### Target transverse speed of sound: a search among crystals that contain aluminium

Among 13 crystals that contain aluminium, we look for one whose transverse speed of sound lies within 0.100 km/s of 2.450 km/s. The calculations use GPAW at the LDA level, one candidate at a time. The mean nearest-neighbour distance of each candidate is known from earlier calculations and is listed below.

| candidate | mean nearest-neighbour distance (Å) |
|---|---|
| AlIn2AsP2 (I-4m2) | 2.46 |
| YAlIn2N4 (P2/m) | 2.19 |
| Al2CoIr (P4/mmm) | 2.48 |
| Ti2AlB6 (R-3m) | 1.92 |
| Al4AsP3 (P-43m) | 2.37 |
| TiAlCu (I4mm) | 2.56 |
| LiAlSi (half-Heusler) | 2.54 |
| HfAlAu (half-Heusler) | 2.67 |
| AlCo3 (Cu3Au type) | 2.45 |
| HgAl2Se4 (I-4) | 2.42 |
| Al3As2P (P3m1) | 2.40 |
| Al3Rh (P-6m2) | 2.59 |
| GaAlP2 (P-4m2) | 2.35 |

The search draws on a trend seen in earlier results for crystals that contain aluminium, where a larger mean nearest-neighbour distance mostly comes with a lower transverse speed of sound.

The search starts with TiAlCu. Its transverse speed of sound comes out at 3.546 km/s. The result lies above the target. We therefore move to a larger mean nearest-neighbour distance and try HfAlAu (2.67 Å), which gives 2.409 km/s. That matches the target within the tolerance, and the search stops.